The aim of this part is to find the strain along [100] under uniaxial stress at which the transverse strain of Ga3In2As3N2 (Imm2) reaches 0.32 %, to within 0.03 %, using r2SCAN+D3(BJ) calculations in VASP 6.6.1. Only the settings -1, -0.5, +0.5 and +1 % were available for the runs.

At +0.5 %, the first calculation gives -0.15 %.

It is known that a crystal that is stretched in one direction usually shrinks across it. As the current value was too low, this pointed towards -1 %, and that run returned 0.32 %. This is close enough to the target of 0.32 %, so the search ended after two runs.